Finding a chosen volume per atom among crystals of the CsCl type

Here we look for a crystal among 13 crystals of the CsCl type with a volume per atom of 16.00 Å³, within 0.80 Å³, calculating the volume per atom with PBEsol+D4 in the unnamed plane-wave code candidate by candidate.

For every candidate, the mean atomic mass is known in advance. Here it is:

| candidate | mean atomic mass (u) |
|---|---|
| TiPd | 77.14 |
| AlRu | 64.03 |
| TiCo | 53.40 |
| TiAl | 37.42 |
| PbTe | 167.40 |
| AlNi | 42.84 |
| TlCl | 119.91 |
| HfPd | 142.46 |
| TlBr | 142.14 |
| CaIn | 77.45 |
| NaCl | 29.22 |
| CsI | 129.91 |
| TiNi | 53.28 |

As a guide, earlier results show that crystals of the CsCl type with a higher mean atomic mass mostly have a larger volume per atom.

Starting with PbTe, the calculation gives 29.11 Å³.

That is too high, so the next candidate has a lower mean atomic mass: TlCl, with 119.91 u. It gives 27.81 Å³.

That is above the target. Next comes TiCo, with a lower mean atomic mass of 53.40 u, and it gives 12.53 Å³.

Drawing a straight line through the two latest results, the target should lie near a mean atomic mass of 68.50 u. The closest remaining candidate is AlRu (64.03 u), which yields 12.99 Å³.

That is below the target. Next comes CaIn, with a higher mean atomic mass of 77.45 u, and it gives 26.73 Å³.

From a straight line through the last two points, the target corresponds to a mean atomic mass of roughly 66.97 u. Among the remaining crystals, TiPd with 77.14 u comes closest. It gives 15.21 Å³.

TiPd comes in at 15.21 Å³, which meets the target.